**Searching sheets that contain vanadium for a target work function**

This part records a search among 13 sheets that contain vanadium for a work function of 5.681 eV, within 0.030 eV. Each candidate was calculated on its own with PBE in VASP.

Each candidate's mean nearest-neighbour distance is known from earlier calculations and is given in the following table.

\begin{tabular}{lr}
\hline
candidate & mean nearest-neighbour distance (Å) \\
\hline
VPtSe2S2 & 2.44 \\
Hf2VSe6 & 2.60 \\
VSe2 & 2.49 \\
ZrHfVSe6 & 2.59 \\
V2NiS5 & 2.27 \\
VSnSe3S & 2.48 \\
VGe2As & 2.50 \\
VSnSe2S2 & 2.48 \\
VSnSe4 & 2.56 \\
HfVSe2S2 & 2.48 \\
V2PdSe2S4 & 2.40 \\
ZrTiVS6 & 2.42 \\
V2PtSnSe4S4 & 2.47 \\
\hline
\end{tabular}

The choice of candidates follows earlier results for sheets that contain vanadium: there, those whose mean nearest-neighbour distance is larger mostly have a work function that is smaller.

1. For the first candidate, V2PdSe2S4, I obtained 5.602 eV.
2. Too low. I picked V2NiS5 next, with a smaller mean nearest-neighbour distance of 2.27 Å, and obtained 5.697 eV.

The value is close enough to 5.681 eV, so this crystal is the one I wanted, found after two runs.